Among 13 crystals of space group P-3m1, one with a maximum zone-centre phonon frequency without LO shift of 149.1 cm⁻¹, within 20.0 cm⁻¹, is sought. Candidates are calculated one at a time with SevenNet-l3i5 in SevenNet.

The bulk modulus of the candidates, taken from earlier calculations, is listed below.

| candidate | bulk modulus (GPa) |
|---|---|
| TaW2N3 | 247.37 |
| MnCo9Pt2 | 184.00 |
| Mn3Zn2Au | 110.47 |
| ZnCoTe2 | 65.85 |
| TiAl4C4 | 168.17 |
| MgCu2SiO4 | 164.58 |
| Ni5CuSn6 | 108.20 |
| Cs4PtIrF12 | 15.49 |
| Hf2CrN3 | 307.80 |
| Al2SnC2 | 98.42 |
| HfCrSb2 | 63.28 |
| Ba3TiSn2O9 | 147.33 |
| AlGaAu2O4 | 168.12 |

Earlier results for crystals of space group P-3m1 show that those with a higher bulk modulus mostly have a higher maximum zone-centre phonon frequency without LO shift. This guides the choice.

1. The search starts with Mn3Zn2Au: 238.6 cm⁻¹.
2. This is above the target. A candidate with a lower bulk modulus should help, and ZnCoTe2 has one, at 65.85 GPa. Its result is 141.0 cm⁻¹.

The search therefore ends here with the crystal sought.